The thickness of a film with (110) faces at which the work function of NiH (rock salt) equals 3.968 eV, to within 0.002 eV, is found by calculations in SIESTA with revPBE. Runs can be carried out at 5.3, 10.5, 15.8 and 21.1 Å and at no other setting.

The first run, at 15.8 Å, gives 3.972 eV. The value lies above the target. With only one run, the direction is unknown, so 21.1 Å is tried next. It yields 3.968 eV. The tolerance is met, so no further run is needed.